A crystal with a Fermi velocity of 2.94 ×10⁵ m/s (tolerance 0.10 ×10⁵ m/s) is sought among 11 crystals that contain iron. Each candidate is calculated in turn, using r2SCAN in Quantum ESPRESSO. The calculations used structures previously relaxed with PBEsol.

The mean atomic mass, already known, is listed for each candidate:

| candidate | structure | mean atomic mass (u) |
|---|---|---|
| FePtB2 | Amm2 | 68.14 |
| MnFe2Si | Heusler | 48.68 |
| FeNi2Pt | Pmm2 | 92.08 |
| MnFeCoNi | P4mm | 57.10 |
| FeCo | Cmmm | 57.39 |
| Fe3N | P-6m2 | 45.39 |
| AlFe | CsCl type | 41.41 |
| Fe2NiPt | I4/mmm | 91.37 |
| Fe2CoRh | P4/mmm | 68.38 |
| FeNi2 | CdI2 type | 57.74 |
| Mn2FeNi | P4mm | 56.10 |

Previous results show that, for crystals that contain iron, the mean atomic masses and Fermi velocities mostly rise together: a higher mean atomic mass goes with a higher Fermi velocity. The choice was made accordingly.

First run, FeCo: Fermi velocity 5.81 ×10⁵ m/s.

This is too high, so a crystal with a lower mean atomic mass is taken next: AlFe, with 41.41 u. It gives 3.00 ×10⁵ m/s.

This result meets the target of 2.94 ×10⁵ m/s, so the crystal sought has been found, after two runs.